Selecting among crystals that contain sodium by minimum direct gap

The aim is to find, among 11 crystals that contain sodium, one whose minimum direct gap equals 4.139 eV within 0.200 eV. Candidates are calculated one at a time with r2SCAN, using VASP. All structures used here were relaxed beforehand with PBE. The table below gives the known mean atomic mass for every candidate.

| candidate | structure | mean atomic mass (u) |
|---|---|---|
| NaLiSO4 | P6_3 | 18.0 |
| Na2PtO3 | Fddd | 48.2 |
| NaSc2NbO6 | P4mm | 30.2 |
| Na2WO4 | spinel | 42.0 |
| NaAgN2O4 | Cm | 27.9 |
| Na3Ag2Cl5 | C2/m | 46.2 |
| NaLaHf2S6 | Amm2 | 71.1 |
| Na2LaLuS4 | C2/m | 61.0 |
| NaYF4 | R-3m | 31.3 |
| Na3Li3Bi2 | P3m1 | 63.5 |
| NaNbO3 | R3m | 32.8 |

Among crystals that contain sodium, a higher mean atomic mass mostly goes with a smaller minimum direct gap, according to earlier results. The search uses this trend. The calculation begins with Na2PtO3 and yields 1.849 eV. This is below the target, so a crystal with a lower mean atomic mass is next: NaAgN2O4, with 27.9 u. It gives 2.144 eV. Being below the target, the result calls for a lower mean atomic mass. The next candidate, NaLiSO4 at 18.0 u, gives 5.577 eV. The results indicate that the wanted crystal should have a mean atomic mass between 18.0 u and 27.9 u, in line with the rule used to select candidates. None of the candidates not yet computed lies in this range. The closest value obtained was 5.577 eV, for NaLiSO4, with 4.139 eV as the target. The search comprised three runs in total.